**Searching crystals that contain germanium for a chosen elastic constant C44**

We look for the crystal among 10 crystals that contain germanium whose elastic constant C44 is 9 GPa, within 2 GPa, and calculate the elastic constant C44 of one candidate at a time with SevenNet-l3i5 in SevenNet. For each candidate, earlier calculations already provide the volume per atom. The following table summarises these values.

```json
[
  {"candidate": "CuGeP2 (I-42d)", "volume per atom (Å³)": 19.151},
  {"candidate": "Si5GeSnC5 (P3m1)", "volume per atom (Å³)": 12.786},
  {"candidate": "MnPtGe (P6_3/mmc)", "volume per atom (Å³)": 15.280},
  {"candidate": "Mn2Ni4HgGe (R-3m)", "volume per atom (Å³)": 12.959},
  {"candidate": "Sc2GeTe2Se2 (R-3m)", "volume per atom (Å³)": 29.786},
  {"candidate": "Zr2SiGeO8 (I-4)", "volume per atom (Å³)": 10.499},
  {"candidate": "GeSn2C (P-4m2)", "volume per atom (Å³)": 22.329},
  {"candidate": "Ni6IrRuSi6Ge2 (R3)", "volume per atom (Å³)": 12.489},
  {"candidate": "CoNi3Ge8 (P4/mmm)", "volume per atom (Å³)": 15.225},
  {"candidate": "CoPtSi2Ge2 (R-3m)", "volume per atom (Å³)": 15.379}
]
```

The search draws on a trend among crystals that contain germanium: in earlier results, those with a larger volume per atom mostly show a lower elastic constant C44.

The first candidate is Si5GeSnC5, and its elastic constant C44 is 63 GPa.

Too high, so we pick a crystal with a larger volume per atom. The choice is Sc2GeTe2Se2, at 29.786 Å³, which gives 3 GPa.

The value lies below the target, and GeSn2C, with a smaller volume per atom of 22.329 Å³, comes next. The calculation yields 20 GPa.

This search ends without success. Judging by the guiding rule and the results to date, the wanted crystal should show a volume per atom from 22.329 Å³ to 29.786 Å³. The candidates not yet tried all lie outside that interval. The closest value comes from Sc2GeTe2Se2: 3 GPa.